Which strain along [0001] under uniaxial stress brings the density of Al4Pt3Ir (R3) to 12.73 g/cm³, within 0.01 g/cm³? The answer is sought with PET-MAD-S 1.6 in UPET. Calculations are available only at the following settings: -2, -1, 0, +1 and +2 %.

The search begins at 0 %, with a result of 12.78 g/cm³. The value so far is too high. Since stretching a crystal usually lowers its density, the next run moves to +2 %, which gives 12.68 g/cm³. From the last two runs, a linear estimate gives about +1.0 %. The closest available setting, +1 %, yields 12.73 g/cm³. That falls within the tolerance, which ends the search. It took three runs in total.